Which biaxial strain in the (0001) plane brings the minimum direct gap of GaAlN2 (P3m1) to 2.74 eV? We accept results within 0.01 eV. Each run is done with FLEUR MaX-R8.1 at the PBE level. The list of possible settings is fixed: -2.4, -1.6, -0.8 and 0 %. Runs at other settings are not possible.

At 0 %, the first calculation gives 2.70 eV. The opening run used one end of the settings. Its value is below what we want. Only the settings on one side can help now. With -1.6 %, the result is 2.77 eV.

From a linear estimate, the target lies at about -0.91 %. We pick -0.8 %, the nearest available setting, and get 2.74 eV. This value is close enough to the target of 2.74 eV. The search took three runs.